Finding the thickness of a film with (101) faces that gives Ta2Be (I4/mcm) a target mean nearest-neighbour distance

To find the thickness of a film with (101) faces at which Ta2Be (I4/mcm) has a mean nearest-neighbour distance of 2.469 Å (within 0.002 Å), I ran a series of MACE-MPA-0 calculations in MACE 0.3.16. The available settings are limited to 3.8, 5.6, 7.5 and 9.4 Å, so the answer has to be taken from among these.

At 5.6 Å, the calculation gives 2.452 Å. This falls short of the target. To find out which direction raises it, a second run at 9.4 Å was made, giving 2.479 Å.

Since the target is bracketed by 5.6 Å and 9.4 Å, I tried 7.5 Å, which lies between them, and obtained 2.470 Å. This agrees with 2.469 Å within the tolerance, so no further runs are needed.